I search 13 crystals that contain tungsten for a bulk modulus of 359.5 GPa, within 7.0 GPa, calculating each candidate in turn with PET-OMat-S in UPET.

Earlier calculations provide the volume per atom for all candidates, as follows.

\begin{tabular}{lr}
\hline
candidate & volume per atom (Å³) \\
\hline
WN (wurtzite) & 11.95 \\
VWO5 (Pmm2) & 13.34 \\
ZrWN2 (P6\_3/mmc) & 11.16 \\
WMoSiC (Pmm2) & 13.15 \\
Ta2WMoSi8 (Cmm2) & 14.19 \\
Nb5W2 (I4/mmm) & 17.60 \\
TaNb2WMo (Amm2) & 17.25 \\
RuWO5 (Pmma) & 11.82 \\
Co2Cu3IrWMo (Pm) & 12.90 \\
PdWGe2 (P2\_1) & 15.82 \\
Ta2W4C3N3 (Cm) & 10.69 \\
MnW (CsCl type) & 13.50 \\
VWN2 (Pmma) & 9.54 \\
\hline
\end{tabular}

For crystals that contain tungsten, earlier results link a larger volume per atom to a lower value of bulk modulus in most cases. I pick candidates with this in mind.

The search begins with TaNb2WMo. Its bulk modulus is 210.6 GPa. That is too low, so I take a crystal with a smaller volume per atom next: RuWO5, whose volume per atom is 11.82 Å³. It gives 231.9 GPa. Below the target. A crystal with a smaller volume per atom comes next, Ta2W4C3N3 with 10.69 Å³, giving 356.1 GPa. This is the crystal I was looking for, so the search ends here.